We looked for the pressure that brings the volume per atom of LaAlCu2O4 (C2/m) to 12.99 Å³, with a tolerance of 0.06 Å³, using SevenNet-l3i5+D3(BJ) in SevenNet 0.13.0. Our choice was restricted to the settings we could actually run, which were 0, 2.5, 5 and 10 GPa.

At 0 GPa, the result is 13.60 Å³.

So far the value is too high. We know that pressure lowers the volume per atom, so the next step was 5 GPa, which gave 12.99 Å³.

The result at 5 GPa, 12.99 Å³, is within the tolerance, so 5 GPa is our answer. The search took two runs.